### Which of the crystals that contain germanium has the effective electron mass we want?

Calculations with rSCAN in VASP 6.6.1 are made one candidate at a time, to find which of 10 crystals that contain germanium has an effective electron mass of 0.396 mₑ, within 0.010 mₑ.

Earlier calculations already give the minimum direct gap of each candidate, as the table shows.

| candidate | structure | minimum direct gap (eV) |
|---|---|---|
| ZrGeO4 | Cmmm | 1.9 |
| Zr2GeSnO8 | Cmm2 | 3.1 |
| HfGeO4 | I-4m2 | 4.1 |
| Si2GeSnO8 | Pmmm | 3.2 |
| Hf2GeSnO8 | Cmm2 | 3.2 |
| Si2GeO6 | C222 | 5.3 |
| SiGeO4 | P2_1 | 5.2 |
| Si3Ge2SnN8 | C2 | 3.0 |
| Si3Ge5Sn2 | I-4m2 | 0.3 |
| Si3Ge7 | R3m | 0.8 |

Among crystals that contain germanium, a larger minimum direct gap has mostly gone together with a larger effective electron mass in earlier results, and that pattern guides the search.

A calculation for Zr2GeSnO8 opens the search and yields 0.802 mₑ.

Above the target, then. Next in line is Si3Ge5Sn2, chosen for its smaller minimum direct gap of 0.3 eV, and it gives 0.148 mₑ.

The last two points suggest, along a straight line, a minimum direct gap near 1.4 eV. Among those left, ZrGeO4 is closest at 1.9 eV, and its result is 0.397 mₑ.

That matches the target of 0.396 mₑ, so this crystal is the one sought.